For SrSe (rock salt), the share of Se replaced by S is varied until the Debye temperature lies within 3 K of 265 K. The Debye temperature at each setting is calculated with PBEsol in GPAW. Runs are available only at 0, 50, 75 and 100 %.

A first calculation at 100 % yields 336 K. With the first run at an end of the range and its result too high, the remaining candidates lie on one side. 75 % is run next and gives 315 K. The last two results, joined by a straight line, point to about 15 %. We run the nearest available setting, 0 %, and obtain 267 K. The value falls inside the tolerance, and the search ends here.